The question was at which biaxial strain in the (0001) plane the mean nearest-neighbour distance of ScInN2 (R-3m) came to 2.322 Å, within 0.002 Å. This was answered by MACE-MPA-0 calculations in MACE. Runs were possible only at -1, 0, +1 and +2 %.

First run at 0 %: 2.298 Å.

Result too low. Because stretching a crystal usually moves its atoms apart, the search moved to +1 %, which returned 2.310 Å.

A straight line through the last two runs reached the target at about +2.0 %. The nearest available setting was +2 %, which gave 2.322 Å.

The result lay within the tolerance, so the search stopped there.